To find the strain along [0001] under uniaxial stress at which NbN (NiAs type) attains a volume per atom of 10.545 Å³, within 0.009 Å³, we performed a series of PBEsol calculations with VASP 6.6.1. Since runs are possible only at 0, +1, +2 and +3 %, the answer is restricted to these values.

At 0 %, the initial run gives 10.424 Å³. It is known that stretching a crystal usually gives it more volume. As the current result was too low, this pointed to +2 % as the next setting, and the run there gave 10.545 Å³. This value lies within the tolerance, so the search was complete after two runs.